We look for the biaxial strain in the (001) plane at which ZnTe (zinc blende) has a minimum direct gap of 1.99 eV. A deviation of up to 0.01 eV is accepted. The calculations use HSE06 in VASP 6.6.1. The geometries come from an earlier relaxation with PBE, a separate method. Calculations are available only at -0.75, 0, +0.75 and +1.5 %.

At 0 %, the first run gives 1.97 eV.

The value so far is too low. The direction of change is not yet known. A run at -0.75 % is made to find it. It gives 1.99 eV. That meets the target of 1.99 eV. No further runs are needed.